I search for the biaxial strain in the (0001) plane that brings the in-plane stress of VBiC2 (P6_3mc) to 5.509 GPa ± 0.700 GPa, calculating with PBE+D3(BJ) in VASP 6.6.1. I can run calculations only at the following settings: -2.4, -1.2, +1.2 and +2.4 %.

Run one, at +1.2 %: 3.109 GPa. Result so far: too low. It is known that more stretching needs more tensile stress, which points to +2.4 %. That run gives 5.742 GPa. It matches the target of 5.509 GPa within the tolerance. Search complete. I estimate by interpolation that exactly 5.509 GPa corresponds to about +2.29 %.